Screening films with (110) faces for a target ionisation energy

I have 10 films with (110) faces to choose from, and I want one with an ionisation energy of 4.395 eV within 0.100 eV. I compute the ionisation energy for one candidate at a time, with r2SCAN in the unnamed plane-wave code.

Earlier calculations already provide the band gap of each candidate. I list these values here.

```
candidate       crystal structure                    film  band gap (eV)
AlAgSe2(110)                I-42d                   8.5 Å            2.2
SiGe(110)             zinc blende         9.9 Å, H-capped            1.3
ZnO(110)                 P4_2/mnm                   9.8 Å            1.5
AgGaS2(110)                     –   8 Å, S at the surface            2.1
TlBi(110)             zinc blende                   4.8 Å            0.5
SrZn2CdO4(110)                  –  9 Å, Sr at the surface            0.4
NbVO4(110)                 I4_1md                   7.0 Å            0.5
In2AsP(110)                 I-42d                   4.3 Å            2.0
MgZnTe2(110)                I-42d                  15.5 Å            2.6
Ba4P2O(110)                  Cmce                  16.2 Å            1.3
```

Earlier results for films with (110) faces show that those with a larger band gap mostly have a higher ionisation energy, and I used this to guide my choice.

The first calculation, for In2AsP(110), gives 5.465 eV. Since the result is too high, I moved to SiGe(110), whose band gap is smaller at 1.3 eV. The result is 4.630 eV. Above target, so the next candidate is TlBi(110), with a smaller band gap of 0.5 eV. It gives 4.383 eV. This is the crystal I was looking for, so the search ends after three runs.